Worked exercise: finding the biaxial strain in the (100) plane that gives HfNb3N4 (Imm2) a chosen mean nearest-neighbour distance

The mean nearest-neighbour distance of HfNb3N4 (Imm2) depends on the biaxial strain in the (100) plane. We look for the biaxial strain in the (100) plane at which it equals 2.226 Å, within 0.002 Å. All runs use PBE in CP2K. Runs are possible only at the settings 0, +1, +2 and +3 %.

Start with a run at 0 %. This gives 2.213 Å. Physics helps here: stretching a crystal usually moves its atoms apart. The current value is too low. So we move to +2 %. Its result is 2.231 Å. The linear estimate is +1.4 %. Of the available settings, +1 % is nearest. It yields 2.223 Å. We cannot hit 2.226 Å with any available setting. The two neighbours +1 % and +2 % bracket it, but both fall outside the tolerance. The closer one is +1 %, which gives 2.223 Å. By linear interpolation, the target corresponds to about +1.4 %.

Here are all the runs in a single table. The rows follow the sequence of the work.

```
strain (%)  mean nearest-neighbour distance (Å)
0                                         2.213
2                                         2.231
1                                         2.223
```